The target is a minimum direct gap of 1.34 eV for GaP (zinc blende), within 0.02 eV. The setting to vary is biaxial strain in the (001) plane. Each run uses PBE in SIESTA 5.4.2. The settings at which a calculation may be performed are restricted to -1.6, -0.8, 0, +0.8 and +1.6 %.

The first run is at 0 %. It gives 1.59 eV.

Too high so far. One point cannot show the trend. The next run is at +0.8 %, and it gives 1.46 eV.

The last two runs give a straight line. That line hits the target at roughly +1.54 %. So the next run is at +1.6 %. It yields 1.33 eV.

This is within the tolerance. The search ends here.